This memo sets out a search for the pressure giving MgZnO2 (Cm) a band gap of 2.036 eV within 0.010 eV, using PBE+D3(BJ) calculations in VASP 6.6.1. Relaxed structures from PBEsol served as the starting point for these calculations. The settings that can be calculated are 0, 3, 6 and 12 GPa. Values in between cannot be run.

The first run, at 0 GPa, gives 1.972 eV. Because the first setting was at the edge of the range and its value was too low, the remaining settings all lie in one direction. 3 GPa follows and returns 2.034 eV. This is within tolerance of the target, so the search ends after two runs.